# Finding the biaxial strain in the (0001) plane that gives MgHgS2 (R3m) a chosen strain normal to the plane

Using r2SCAN in VASP 6.6.1, I searched for the biaxial strain in the (0001) plane at which MgHgS2 (R3m) has a strain normal to the plane of −1.36 %, with a tolerance of 0.30 %. In practice, runs were possible at the following settings and no others: -3, -1.5, +1.5 and +3 %.

The first run, at −3 %, gives 2.74 %. It is known that a crystal that is stretched in a plane usually gets thinner across it. As the result up to this point was too high, this pointed towards −1.5 %, which gave 1.36 %.

A linear estimate based on the last two runs gives about +1.5 %. The nearest available setting is +1.5 %, and there the result is −1.31 %. This lies close enough to the target of −1.36 %, and the search was therefore stopped after three runs.